For Sr2CuWO6 (I4/m), the mean nearest-neighbour distance should reach 2.0878 Å, within 0.0002 Å. The task is to find the strain along [100] under uniaxial stress at which this happens. Each run is a PBE calculation in VASP. The calculations can only be done at -3, -1.5, 0, +1.5 and +3 %.

The first calculation is at +1.5 %. The result is 2.0873 Å.

So far the result is too low. Since stretching a crystal usually moves its atoms apart, the next setting should be +3 %. The run with +3 % gives 2.0879 Å. The result matches 2.0878 Å within the tolerance. So the search stops after two runs.